**Searching crystals of space group C222 for a chosen volume per atom**

The aim is to find, among 9 crystals of space group C222, a crystal with a volume per atom of 34.55 Å³, allowing 0.30 Å³. Calculations with PET-MAD-S 1.6 in UPET are done for one candidate after another. The table below lists the mean atomic mass of each candidate, which is already known.

```
candidate	mean atomic mass (u)
HfTi3O8	38
ZrTiSi3Ge	49
TiSi2O6	22
Hf2TiWSi8	68
Nb2WGe6	89
Mg2CdHg2Te5	120
Sr2Au3PdGe4	116
TaNb2Ge6	89
Hf3NbO8	63
```

Within crystals of space group C222, earlier results link a higher mean atomic mass to a larger volume per atom in most cases, which offers a guide for the search.

1. Starting with HfTi3O8, we obtain a volume per atom of 12.03 Å³.
2. That falls short of the target, which points to a higher mean atomic mass. The next candidate is Mg2CdHg2Te5 (120 u), and it yields 34.69 Å³.

Since this result falls within the tolerance, this is the crystal that was sought, found after two runs.